This brief records a search among 9 crystals of space group P4/mmm for an effective electron mass of 0.624 mₑ (tolerance 0.010 mₑ). Each candidate is calculated in turn with VASP at the PBEsol level. The table below lists the band gap of each candidate, taken from previous calculations.

```
candidate   band gap (eV)
SrSc2HfO6           1.625
Ba2NaTlI6           2.408
CsNaNb2O6           1.392
Ba3Zr2HfO9          3.227
LiInCl2             1.508
CsLiNb2O6           1.394
CsKNb2O6            1.375
KLaHfSnO6           2.539
Li4BN2Cl            2.439
```

Among crystals of space group P4/mmm, a larger band gap has in earlier results mostly gone together with a larger effective electron mass. The search makes use of this tendency. SrSc2HfO6 is calculated first. Its effective electron mass is 0.610 mₑ. Being too low, the last result points to a larger band gap. Ba2NaTlI6, with 2.408 eV, is calculated next and gives 0.624 mₑ. This is the crystal that was sought, and the search ends here.